You wanted to know what pressure brings the linear thermal expansion coefficient at 300 K of Sr (fcc) to 15.92 ×10⁻⁶/K, give or take 0.40 ×10⁻⁶/K. I ran PBEsol calculations in VASP to find out. We can run at 0, 0.5, 1 and 1.5 GPa, but not at anything in between or beyond those.

The first run, at 0 GPa, gave 22.32 ×10⁻⁶/K. The first run used a setting at one end of the range, and its result was too high. That leaves only the settings on one side, so I tried 0.5 GPa next, which gave 18.91 ×10⁻⁶/K.

Going by a straight line through the two most recent runs, the target should lie near 0.94 GPa. I used the nearest available setting, 1 GPa, which gave 16.18 ×10⁻⁶/K. That falls within the tolerance, so no further runs were needed.